### Screening crystals of space group R-3m for a target volume per atom

This brief searches 11 crystals of space group R-3m for a volume per atom of 17.608 Å³ within 0.800 Å³. Candidates are calculated one by one with r2SCAN in the unnamed code.

Known values of mean atomic mass for all candidates are as follows.

```
candidate  mean atomic mass (u)
Sb                          122
MgO                          20
Sc2Si                        39
Cr                           52
Cs                          133
LuGaAs2                      99
LuGaP2                       77
TiAl                         37
Mn                           55
LuGaN2                       68
FeAu                        126
```

For crystals of space group R-3m, earlier data link a higher mean atomic mass to a larger volume per atom in most cases, and this steers the selection.

First comes LuGaAs2. Its volume per atom is 21.156 Å³. That is too high. The next candidate has a lower mean atomic mass: LuGaP2 (77 u), which gives 19.092 Å³. By a linear estimate, the target corresponds to a mean atomic mass of about 61 u. Of the remaining candidates, Mn is closest at 55 u. Its result is 11.104 Å³. The straight line through the two latest results meets the target at a mean atomic mass near 73 u. The next candidate, LuGaN2 (68 u), returns 11.361 Å³. Search closed without a match. On the results so far and the rule guiding the search, the wanted crystal should have a mean atomic mass between 68 u and 77 u, but none of the untried candidates falls within that range. The nearest result was that of LuGaP2, at 19.092 Å³.